There are 10 crystals of space group Cm that contain selenium to choose from. The aim is a band gap of 0.32 eV, within 0.07 eV. Candidates are calculated one after the other with PBEsol in VASP 6.6.1.

We already have the formation energy of each candidate from earlier calculations. The values are as follows.

```
candidate     formation energy (eV/atom)
Mg2ZnCdSeS3                      −1.0115
MgCd4HgSe4S2                     −0.6157
Cd7Te3Se3S                       −0.3650
CdHgPbTe2Se                      −0.2774
ZrTiPb2Se6                       −0.7517
Mn2CuAsSe4                       −0.1496
Mg10TeSe8S                       −1.1857
Cd6Te2SeS3                       −0.5050
LiBSe2                           −0.3680
SnSeS                            −0.3826
```

Earlier results for crystals of space group Cm that contain selenium help here. In them, formation energy and band gap mostly move in opposite directions. The choice of candidate follows from this.

1. We start with Mg2ZnCdSeS3. The calculation gives 1.98 eV.
2. The value is too high. We therefore choose a crystal with a higher formation energy. That crystal is CdHgPbTe2Se, with −0.2774 eV/atom. It gives 0.59 eV.
3. Since the result is too high, the next candidate has a higher formation energy. It is Mn2CuAsSe4, whose formation energy is −0.1496 eV/atom. The calculation gives 0.28 eV.

This value is close enough to 0.32 eV. The search is complete after three runs.